This example shows how to search for the strain along [1-100] under uniaxial stress that brings the band gap of Ga4TeSe3 (P6_3mc) to 0.30 eV, within 0.01 eV. Each run is an optB88-vdW calculation in VASP 6.6.1. The crystal structures used here had already been relaxed with rev-vdW-DF2, which is a different method. Each calculation has to use one of the settings listed here: 0, +0.5, +1 and +1.5 %.

Starting at 0 %, we obtain 0.38 eV. Our first run sat at one end of the range of settings, and the value it gave was too high. The only way forward is towards the other end, so we try +1 % next and obtain 0.31 eV. At +1 % the result is 0.31 eV, which meets the target of 0.30 eV. It took two runs.